Calculations with PBE in SIESTA were used to determine the biaxial strain in the (001) plane at which Ti3IrSi4 (Pm) attains a mean nearest-neighbour distance of 2.505 Å, within 0.002 Å. Within this study, runs can be made at -1, -0.5, 0, +0.5 and +1 % and at no other setting.

Starting from 0 %, we obtain 2.495 Å.

At this stage the result was too low. It is known that stretching a crystal usually moves its atoms apart, so +1 % was chosen next, giving 2.515 Å.

The linear estimate from the last two runs is about +0.50 %. Choosing the nearest setting, +0.5 %, gives 2.505 Å.

Since this result is within the tolerance, no further runs were needed. In total, the search took three runs.

The runs described above are listed below in the order in which they were performed.

```
strain (%)  mean nearest-neighbour distance (Å)
0                                         2.495
1                                         2.515
0.5                                       2.505
```